There are 10 point defects in crystals that contain scandium to choose from. We want one with a substitution energy of 4.65 eV, give or take 0.20 eV. We calculate one candidate at a time with PBEsol in Quantum ESPRESSO. The following table gives the change in volume per atom of every candidate, taken from earlier calculations.

```
candidate   crystal structure                      defect  change in volume (%)
ScAlO3                    R32  Zn-doped, cell of 40 atoms                  1.23
ScAu2                  I4/mmm  Ti-doped, cell of 27 atoms                 −0.91
Sc2GaN3                 P-3m1  In-doped, cell of 24 atoms                  1.11
ScAl2             cubic Laves  Mg-doped, cell of 24 atoms                  0.29
ScAl2GaN4                P3m1  Si-doped, cell of 32 atoms                 −0.39
YScAl2N4                 P2/m  Sn-doped, cell of 32 atoms                  0.20
ScNi2             cubic Laves  Co-doped, cell of 24 atoms                 −0.05
ScTaO4                  I-4m2   N-doped, cell of 30 atoms                  0.53
Sc2InN3                  Immm  Pb-doped, cell of 30 atoms                  2.79
Sc2AlIn2N5                R3m  Co-doped, cell of 40 atoms                 −0.72
```

The choice was guided by earlier results for point defects in crystals that contain scandium. In that group, those with a larger change in volume per atom mostly have a higher substitution energy. The first candidate is Zn-doped ScAlO3. Its substitution energy comes out as 5.79 eV. The result is above the target. The next candidate should have a smaller change in volume per atom. We choose Mg-doped ScAl2, at 0.29 %. It gives 1.35 eV. Fitting a straight line to the last two results, we expect the target at a change in volume per atom of about 0.99 %. The best match left is In-doped Sc2GaN3, with 1.11 %. This gives 4.75 eV. This is within the tolerance of the target. So this is the crystal we were looking for.